Calculations with PBEsol (unnamed code) are used to find the biaxial strain in the (0001) plane that brings the volume per atom of MnFe2 (P-3m1) to 10.26 Å³, within 0.02 Å³. Calculations are available only at the following settings: -3, -2, -1 and 0 %.

The search starts at 0 %, giving 10.69 Å³.

The current value is too high. Since stretching a crystal usually gives it more volume, the next run uses −1 % and gives 10.54 Å³.

From a straight line through the last two runs, the target lies at about −2.9 %. The run at −3 %, the closest available setting, gives 10.26 Å³.

This meets the target of 10.26 Å³ within tolerance, and the search stops.